Target minimum direct gap: 1.97 eV, within 0.10 eV. Candidates: 13 crystals that contain silicon. Calculated one by one, WC, ABINIT. Structures were relaxed beforehand with a different method, PBEsol. Table of candidates with their known mean atomic mass:

```
candidate         mean atomic mass (u)
Si5SnN8 (R-3m)                   26.51
ZrSi2GeO8 (Imm2)                 29.00
MgSiN2 (I-42d)                   20.10
SiO2 (P6_222)                    20.03
TiSi2SnO8 (P3)                   29.23
HfSi5N8 (R-3m)                   30.78
Hf2TiSiO8 (Cmm2)                 46.74
Si2SnO6 (C222)                   30.10
HfSiSn2O8 (Cmm2)                 47.67
SiGeO4 (Cmmm)                    27.45
SiC (R3m)                        20.05
ZrSi5N8 (R-3m)                   24.55
Si2N2O (Cmc2_1)                  20.04
```

For crystals that contain silicon, a higher mean atomic mass mostly goes with a smaller minimum direct gap. That is from earlier results. We use it to pick the next candidate.

1. First calculation, Si2SnO6: 3.30 eV.
2. Too high. Next comes Hf2TiSiO8, whose mean atomic mass is higher at 46.74 u. Its result is 2.12 eV.
3. The value is too high. With a higher mean atomic mass of 47.67 u, HfSiSn2O8 is next and gives 1.97 eV.

This crystal is the one we wanted. Search done after three runs.